I used B3LYP in VASP 6.6.1 to find which of 8 crystals of 5 elements reaches a band gap of 4.190 eV. The tolerance was 0.100 eV, and each run covered one candidate. The crystal structures had been relaxed beforehand with r2SCAN, a different method from the one used here.

The candidates and their known mean atomic mass:

| candidate | mean atomic mass (u) |
|---|---|
| Mg3Sc2Al3InO12 (Cm) | 26.2 |
| AlGa3InAsP4 (Cm) | 55.0 |
| LuScTaNbO8 (P2) | 51.8 |
| LaTiAlSnO6 (F-43m) | 42.8 |
| ZnCu2GeTe2Se2 (P1) | 84.8 |
| K3Ta2NbB2O12 (Amm2) | 39.3 |
| BaSrTaAlO6 (F-43m) | 52.9 |
| AlGa2In2AsP4 (Cm) | 59.5 |

For crystals of 5 elements, earlier results link the two properties in opposite directions. Those with a higher mean atomic mass mostly have a smaller band gap. I picked candidates on that basis. LaTiAlSnO6 came first. Its band gap is 3.508 eV. That is too low. So the next candidate has a lower mean atomic mass: K3Ta2NbB2O12, at 39.3 u. It gives 4.142 eV. So this is the crystal that meets 4.190 eV.